Out of 12 crystals that contain boron, which one comes to a volume per atom of 6.757 Å³, within 0.500 Å³? We check the candidates one after another with r2SCAN in VASP.

What we already know is the mean atomic mass of each crystal:

```
candidate	mean atomic mass (u)
GaInBN3 (Imm2)	39.6
Al2GaB3As6 (P3m1)	50.5
InBSbAs (Pm)	80.6
AlB3As2N2 (Cm)	29.7
AlB3N4 (P-4m2)	14.4
Sc2BN3 (P3m1)	23.8
Al2B4PN5 (C222)	16.5
MoB4 (Immm)	27.8
Co4B3 (C2/c)	38.3
CuBSeS (I2_12_12_1)	46.3
MgGe2B2 (Pnnm)	38.2
AlBSbAs (Pm)	58.6
```

Past results for crystals that contain boron point the way, since a higher mean atomic mass in these crystals has mostly come with a larger volume per atom.

1. We start with MoB4, which comes out at 8.509 Å³.
2. The result is above the target, so we turn to a crystal with a lower mean atomic mass, namely Sc2BN3 (23.8 u), which gives 11.928 Å³.
3. So Sc2BN3 went the wrong way. The rule of thumb does not always hold, and the mean atomic mass is only part of the picture. With the value above the target, the search moved to AlB3N4, a crystal with a lower mean atomic mass (14.4 u), which gives 6.923 Å³.

This is the crystal we were looking for.